The aim was to find the strain along [1-100] under uniaxial stress at which the density of TiS (NiAs type) reached 4.73 g/cm³, within 0.01 g/cm³. Each run was a PBEsol calculation in the unnamed plane-wave code. Only -3.6, -2.4, -1.2 and 0 % were available as settings for the runs.

The starting point was −1.2 %, where the value came out as 4.68 g/cm³.
The value so far was too low. Since stretching a crystal usually lowers its density, the next run used −3.6 %, which gave 4.73 g/cm³.
The run at −3.6 % gave 4.73 g/cm³, close enough to 4.73 g/cm³, so no further runs were made. The search took two runs.